Of 13 films that contain oxygen, one is sought whose ionisation energy is 5.0 eV, within 0.1 eV. Runs use PBE+D3(BJ) in CP2K 2026.2, one candidate after another. Relaxation of the structures was done first, with PBEsol.

From earlier calculations, the candidates have the following values of band gap.

| candidate | crystal structure | film | band gap (eV) |
|---|---|---|---|
| SnSiO4(100) | I-4 | 5.3 Å | 2.42 |
| SiO2(0001) | P3_221 | 5.5 Å | 3.51 |
| MgZn5O6(100) | C2 | 14.5 Å | 1.33 |
| ZnO(10-10) | wurtzite | 11.2 Å | 0.93 |
| Lu2O3(0001) | P-3m1 | 17.2 Å | 3.78 |
| InGaZnO4(11-20) | R3m | 8.3 Å | 1.41 |
| AlGaO3(11-20) | R3c | 9.8 Å | 2.26 |
| KLaC2O6(100) | Pmn2_1 | 10.2 Å | 3.49 |
| Ga2O3(0001) | R-3c | 4.5 Å | 2.45 |
| LuGaO3(001) | C2/m | 6.0 Å | 2.02 |
| Ag2O(111) | Pn-3m | 10.9 Å | 0.37 |
| MgCd3O4(010) | Amm2 | 13.0 Å | 0.60 |
| Mg5Zn3Hg2O10(11-20) | – | 8 Å, Hg at the surface | 1.69 |

In earlier results for films that contain oxygen, the ionisation energy was mostly higher where the band gap was larger. This rule, limited to films that contain oxygen, informs the selection.

For AlGaO3(11-20), the first candidate, the ionisation energy is 7.2 eV.

Since the value is too high, Ag2O(111) is chosen for its smaller band gap of 0.37 eV. Its result is 5.0 eV.

That result meets the target of 5.0 eV, and the search stops after two runs.